The question for Ga5Sb4As (Cm) is which share of Ga replaced by Al gives a band gap of 0.269 eV within 0.060 eV. Runs with LAK in VASP 6.6.1 settle it. We can run the calculation at 0, 20, 60, 80 and 100 %, but not at any other setting.

Starting from 80 %, the calculation returns 1.149 eV. This is too high, and one run does not show which way to go. A second run at 100 % gives 1.540 eV. A straight line through the last two runs reaches the target at about 35 %. The nearest available setting is 20 %, which gives 0.461 eV. A linear estimate from the last two runs puts the target near 6 %. We run at 0 %, the closest available setting, and obtain 0.152 eV. Between the neighbouring settings 0 % and 20 %, the result passes 0.269 eV, but neither setting lands within the tolerance. The best available is 0 %, which gives 0.152 eV. Interpolating linearly between the two results gives an estimate of about 8 %.